Dependence of the volume per atom of Ru3PbO8 (Cmmm) on biaxial strain in the (001) plane

Using PBE in GPAW, we search for the biaxial strain in the (001) plane at which Ru3PbO8 (Cmmm) has a volume per atom of 11.52 Å³, to within 0.01 Å³. Calculations are available only at -1.5, -1, -0.5 and 0 %.

A first run at 0 % returns 11.65 Å³. It is known that stretching a crystal usually gives it more volume. As the result was too high, the search moved to -1 % and obtained 11.52 Å³. The result meets the target of 11.52 Å³ within the tolerance, ending the search after two runs.